Out of 10 crystals of space group P1, we look for one with a mean nearest-neighbour distance of 1.61 Å, within 0.03 Å, and compute the mean nearest-neighbour distance one candidate at a time with r2SCAN in the unnamed code. We already know the mean atomic mass of every candidate, so we list it here:

```
candidate     mean atomic mass (u)
AlAgSiTeSe3                     75
BeCu2GeTeSe3                    72
BeCu2GeTe3Se                    84
Nb4As3P                         78
HfSi4Ge3O16                     32
Al3Ga2InAs6                     65
Mg2GeSnAsP3                     51
KNaLi6Pb2O8                     36
Si6GeSnC4                       34
Si3GeO8                         24
```

Among crystals of space group P1, a higher mean atomic mass mostly goes with a larger mean nearest-neighbour distance, judging by earlier results. That guides our choice here.

First up is BeCu2GeTe3Se. It comes out at 2.40 Å.

That is too high, so we pick a crystal with a lower mean atomic mass: Si6GeSnC4, at 34 u, which gives 2.00 Å.

That lands too high. We choose Si3GeO8, which has a lower mean atomic mass of 24 u, and get 1.62 Å.

That matches what we want, so this crystal is our answer.